# Crystals of space group P-3m1: picking a crystal by its elastic constant C11

Find one of 11 crystals of space group P-3m1 whose elastic constant C11 is 279.8 GPa, within 9.0 GPa. You compute the candidates one after another using MACE-MPA-0+D3(BJ) in MACE 0.3.16.

Earlier calculations give the volume per atom for every candidate. We collect these values in the following table.

<table>
<tr><th>candidate</th><th>volume per atom (Å³)</th></tr>
<tr><td>SiSn3Se8</td><td>24.561</td></tr>
<tr><td>Mg2In2Te2S3</td><td>25.844</td></tr>
<tr><td>GeSn4Se10</td><td>24.955</td></tr>
<tr><td>Sc2GaInSe6</td><td>25.578</td></tr>
<tr><td>ScGa2InO6</td><td>11.475</td></tr>
<tr><td>YSc2N3</td><td>12.315</td></tr>
<tr><td>Mg3ZnGe2O8</td><td>11.137</td></tr>
<tr><td>Mg2Ga2Te2S3</td><td>23.752</td></tr>
<tr><td>ZrHf4Ti3S16</td><td>20.767</td></tr>
<tr><td>Mg2Al2Te2S3</td><td>23.789</td></tr>
<tr><td>TaAg3Sb2O9</td><td>12.573</td></tr>
</table>

Earlier results for crystals of space group P-3m1 show that a larger volume per atom mostly goes with a lower elastic constant C11. We use this to choose the next candidate. For YSc2N3, the first candidate, you obtain 382.9 GPa. Since the value exceeds the target, ZrHf4Ti3S16 comes next, with a larger volume per atom of 20.767 Å³. It gives 152.8 GPa. To raise the value, you take TaAg3Sb2O9, with a smaller volume per atom (12.573 Å³), and obtain 278.5 GPa. The value is close enough to 279.8 GPa, so this crystal is the answer.